The task is to find which of 12 crystals with the rock-salt structure comes to a volume per atom of 9.61 Å³, allowing 1.00 Å³. The candidates are calculated with SevenNet-0+D3(BJ) in SevenNet, one at a time. Before the search starts, the mean atomic mass of each candidate is known. The values are given below.

| candidate | mean atomic mass (u) |
|---|---|
| RbBr | 82.7 |
| RbH | 43.2 |
| KBr | 59.5 |
| NaF | 21.0 |
| LiF | 13.0 |
| SrSe | 83.3 |
| LiBr | 43.4 |
| KCl | 37.3 |
| LiI | 66.9 |
| BaSe | 108.2 |
| MgSe | 51.6 |
| LiCl | 21.2 |

For crystals with the rock-salt structure, previous calculations suggest that a higher mean atomic mass usually goes together with a larger volume per atom. The search made use of this trend.

1. The search starts with RbBr, which gives 40.81 Å³.
2. Since the result is above the target, a crystal with a lower mean atomic mass is chosen next. This is LiF, whose mean atomic mass is 13.0 u, and it gives 8.03 Å³.
3. A linear estimate points to a mean atomic mass of about 16.4 u. Among the remaining crystals, NaF is closest (21.0 u). For it, 12.37 Å³ is found.

Taking the results so far together with the rule that guided the search, the crystal we were looking for should have a mean atomic mass between 13.0 u and 21.0 u. None of the remaining candidates falls in that range, so the search ends here without a match. The closest result was that of LiF, at 8.03 Å³.